Volume per atom of WO3 (ReO3 type) as a function of biaxial strain in the (110) plane

At which biaxial strain in the (110) plane does the volume per atom of WO3 (ReO3 type) come to 14.611 Å³, within 0.030 Å³? Calculations with CHGNet 0.3.0 in the chgnet package give the answer. Results can be looked up for the settings -1, 0, +1 and +2 %, but not for any intermediate setting.

At 0 %, the first run gives 14.439 Å³.

Given that the value is too low and that stretching a crystal usually gives it more volume, the appropriate next setting is +1 %. It yields 14.606 Å³.

With this result the target of 14.611 Å³ is met, and the search ends.